# Finding the pressure that gives ZrRuPb2O6 (Fm-3m) the wanted mean nearest-neighbour distance

I looked for the pressure at which ZrRuPb2O6 (Fm-3m) has a mean nearest-neighbour distance of 2.175 Å, within 0.002 Å. The runs used SevenNet-l3i5 in SevenNet. The calculations can only be done at 0, 2, 4 and 8 GPa, so those are the values to pick from.

I began with a run at 0 GPa. It came out at 2.184 Å. We are too high at this point. It is known that pressure usually brings the atoms closer together. That points to 4 GPa, which gives 2.167 Å.

A straight line through the last two runs reaches the target at about 2.1 GPa. The nearest available setting is 2 GPa. It gave 2.175 Å. This lies within the tolerance of the target. The search took three runs.